This search uses PBEsol in Quantum ESPRESSO to find the share of Mg replaced by Ca at which Mg4CdO5 (Immm) reaches a volume per atom of 12.5 Å³ within 0.2 Å³. Only a fixed set of settings is available for the runs, namely 0, 25, 50, 75 and 100 %.

We begin at 50 % and obtain 11.8 Å³.

This is too low, and a single run does not tell us which way to go. So we make a second run, at 75 %, which gives 12.6 Å³. That is what we were looking for. The run at 75 % gives 12.6 Å³, and the search is finished after two runs.